To find the thickness of a film with (110) faces at which FePt (P4/mmm) has a net spin moment per atom of 1.683 μB (within 0.004 μB), I ran a series of PBEsol calculations with GPAW. The calculations can only be done at 5.7, 7.6, 9.5 and 11.4 Å, not at values in between.

The search begins at 11.4 Å, which gives 1.646 μB. The first run used the setting at the very end of the range, and its result was too low, so the search continued with the settings on the only side left, beginning with 9.5 Å. It gave 1.669 μB.

The change was in the right direction, though not enough of it, so the next run continues to 5.7 Å. The result is 1.726 μB. Since the target falls between the values at 5.7 Å and 9.5 Å, 7.6 Å was chosen as the next point, which yields 1.684 μB. That meets the target within the tolerance, so we can stop here.